# Target minimum direct gap in crystals that contain aluminium

Using PW91 in VASP, the minimum direct gap is calculated for candidates from 14 crystals that contain aluminium in turn until one lies within 0.2 eV of 4.0 eV. All structures had previously been relaxed with PBE. The following table gives the known mean atomic mass of each candidate.

\begin{tabular}{lrr}
\hline
candidate & structure & mean atomic mass (u) \\
\hline
AlBN2 & P3m1 & 16 \\
Sc4AlN5 & R-3m & 28 \\
AlN & wurtzite & 20 \\
Ga3AlAs4 & Cm & 67 \\
Al3SbAs2 & Imm2 & 59 \\
AlGa3B2P6 & Cm & 37 \\
Al2GaInN4 & P-4m2 & 37 \\
Sc5AlN6 & C2/m & 28 \\
YAlO3 & R-3c & 33 \\
LuYAl2O6 & P4/mmm & 41 \\
LaAlO3 & I4/mcm & 43 \\
Al2O3 & C2/m & 20 \\
Al2GaInP4 & P-4m2 & 45 \\
YAlO3 & Imma & 33 \\
\hline
\end{tabular}

The candidates are crystals that contain aluminium. For such crystals that contain aluminium, earlier results link a higher mean atomic mass with a smaller minimum direct gap in most cases. The choice relies on this link.

Starting with Al3SbAs2, the result is 1.2 eV.

To bring the value up, AlGa3B2P6 is calculated next, with a lower mean atomic mass of 37 u. It yields 1.5 eV.

Below target. Next is AlBN2, chosen for its lower mean atomic mass (16 u), with the result 4.9 eV.

The value exceeds the target, so the search moves to a higher mean atomic mass. AlN, at 20 u, gives 4.0 eV.

This crystal is the one that was looked for, and the search ends here.